**Picking a crystal by its density: a look at crystals of the Cu3Au type**

Here the goal is a density of 8.622 g/cm³, to within 0.500 g/cm³, and the candidates are 12 crystals of the Cu3Au type. Using AM05 in VASP, we calculate them one at a time.

To guide the search, the mean atomic mass of each candidate is listed below:

\begin{tabular}{lr}
\hline
candidate & mean atomic mass (u) \\
\hline
ScGa3 & 63.53 \\
V3Zn & 54.55 \\
TaCo3 & 89.44 \\
NiAu3 & 162.40 \\
AlIr3 & 150.91 \\
YNi3 & 66.25 \\
CoPt3 & 161.04 \\
MnNi3 & 57.75 \\
YPb3 & 177.63 \\
Ni3Pt & 92.79 \\
YAl3 & 42.46 \\
Ti3Mn & 49.63 \\
\hline
\end{tabular}

For crystals of the Cu3Au type, earlier results show that mean atomic mass and density tend to rise together: a higher mean atomic mass mostly means a higher density. We use this to pick the next candidate.

AlIr3 goes first, and its density comes out at 18.053 g/cm³. The result is above the target, so we turn to a crystal with a lower mean atomic mass, namely MnNi3 (57.75 u), which gives 8.948 g/cm³. This is the crystal we were looking for.